### Setting the density of AlGa2In2P5 (R3m) by means of pressure

The task is to find the pressure at which the density of AlGa2In2P5 (R3m) reaches 4.021 g/cm³, within 0.004 g/cm³. Calculations with PBE in Quantum ESPRESSO answer this. Calculations are available only at 0, 0.5, 1 and 1.5 GPa.

A first calculation at 0 GPa yields 3.963 g/cm³. A result that is too low calls for a change of setting. The change is chosen because pressure raises the density. 0.5 GPa is taken next. It yields 3.992 g/cm³.

A linear estimate from the last two runs puts the target near 1.00 GPa. The closest setting that can be used is 1 GPa. The run there gives 4.020 g/cm³. The target of 4.021 g/cm³ is reached within the tolerance. The search ends after three runs.